Objective: a density of 5.41 g/cm³ ± 0.01 g/cm³ for Zn7Te5Se2 (R3m), reached by adjusting the biaxial strain in the (0001) plane. Method: PBE, run in VASP. No settings other than -2.4, -1.6, -0.8 and 0 % can be run.

A first run at 0 % gives a value of 5.35 g/cm³.
Status: the value is too low. It is known that stretching a crystal usually lowers its density. Setting −0.8 % lies on the side this indicates, and its result is 5.41 g/cm³.
That meets the target of 5.41 g/cm³ within the set tolerance, so no further runs are needed.